### Finding the biaxial strain in the (010) plane that gives AlAgPt2Mo12 (P2/m) a chosen volume per atom

For AlAgPt2Mo12 (P2/m), we look for the biaxial strain in the (010) plane that gives a volume per atom of 15.747 Å³, to within 0.020 Å³. Each run is a MACE-MPA-0 calculation in MACE 0.3.16. Only the settings -3, -2, -1 and 0 % are open to calculation, and no values in between can be tried.

The search opens with a run at -3 %, which gives 15.248 Å³.
So far the value is too low. Physics gives a clear hint here: stretching a crystal usually gives it more volume. Following that hint, we move to -2 % and obtain 15.406 Å³.
The last two points, joined by a straight line, reach the target at about +0.2 %. At 0 %, the nearest setting, the result is 15.746 Å³.
That is close enough to the target of 15.747 Å³, so we stop.

Here are all the runs from this section, arranged in the order in which they were performed.

```
strain (%)  volume per atom (Å³)
-3                        15.248
-2                        15.406
0                         15.746
```